**Choice of pressure for a target lattice parameter b in Ga2Cu2Se3S (C2)**

The task in this entry is to find the pressure at which the lattice parameter b of Ga2Cu2Se3S (C2) comes to 5.4940 Å, with a tolerance of 0.0040 Å. I use PET-OMat-S+D3(BJ) in UPET 0.3.1. I can only run calculations at the following settings: 0, 1, 2, 3 and 4 GPa.

The run at 0 GPa comes first and gives 5.5366 Å. With the value too high at this point, I use the fact that pressure usually shortens the lattice parameters. Accordingly I run 2 GPa next, which gives 5.4919 Å.

With this value inside the tolerance, the search is complete after two runs. By interpolating between the runs I estimate that exactly 5.4940 Å is reached at about 1.91 GPa.